For Mg2CdHgTe4 (Cm), which biaxial strain in the (010) plane gives a minimum direct gap of 0.84 eV? A result within 0.02 eV counts. We find out with PBE in Quantum ESPRESSO 7.5. The calculations can be done at -1, 0, +1 and +2 %. No other settings are available.

At 0 %, the first run gives 0.87 eV. Too high. We do not yet know which way the setting should move. A second run at -1 % gives 0.89 eV. This step took us further from the target. The next setting is +1 %, on the other side. There we get 0.79 eV. So no setting hits the target. The target, 0.84 eV, falls between the results for 0 % and +1 %, two neighbouring settings, but both miss by more than the tolerance. The best we have is 0 %, which gives 0.87 eV. A straight line between the two results would reach the target near +0.4 %.